### Biaxial strain in the (0001) plane and the minimum direct gap of Al3GaO6 (R3)

At which biaxial strain in the (0001) plane does the minimum direct gap of Al3GaO6 (R3) come to 5.710 eV, within a tolerance of 0.050 eV? This is established through calculations with HSE06@PBE using GPAW. Structural relaxation preceded these calculations and was performed with PBE. The set of permitted settings comprises -2.4, -1.2, 0, +1.2 and +2.4 % and nothing beyond these.

The search begins at −1.2 %, where the result is 6.565 eV. The result lies above the target. Since one run alone does not show which way to go, a further calculation follows at 0 %. It yields 6.356 eV.

According to a linear estimate from the last two runs, the target lies at about +3.7 %. The calculation is carried out at +2.4 %, the nearest available setting, and produces 5.675 eV. This agrees with the target within the tolerance, so no further calculation is required.

The following table summarizes all runs in the order in which they were performed.

```
strain (%)  minimum direct gap (eV)
−1.2                          6.565
0                             6.356
2.4                           5.675
```